## The uniaxial stress of SnC (P6_3mc) as a function of strain along [11-20] under uniaxial stress, with a search for a target value

Using r2SCAN in VASP, I searched for the strain along [11-20] under uniaxial stress that gives SnC (P6_3mc) a uniaxial stress of -4.256 GPa, within 0.400 GPa. My calculations cover -1.6, -0.8, +0.8 and +1.6 % and nothing else.

The run at -0.8 % comes first and gives -1.963 GPa.

The last result was too high. Since more stretching needs more tensile stress, the target lies toward -1.6 %, and that run gave -4.032 GPa. This is within the tolerance, so I stopped after two runs.